Finding the biaxial strain in the (0001) plane that gives Mo2Te3Se (P3m1) a target minimum direct gap

For Mo2Te3Se (P3m1), I searched for the biaxial strain in the (0001) plane that brings the minimum direct gap to 1.28 eV ± 0.01 eV. All runs used HSE06 in PySCF. The geometries come from a prior relaxation with rev-vdW-DF2. Calculations can be carried out at -0.75, 0, +0.75 and +1.5 % and at no other setting.

Starting point: 0 %, result 1.21 eV. The value is below the target. To find the direction, I tried -0.75 %, which gave 1.29 eV. The result lies within the tolerance of the target, so no further runs are needed. I estimate by interpolation that exactly 1.28 eV is reached at about -0.656 %.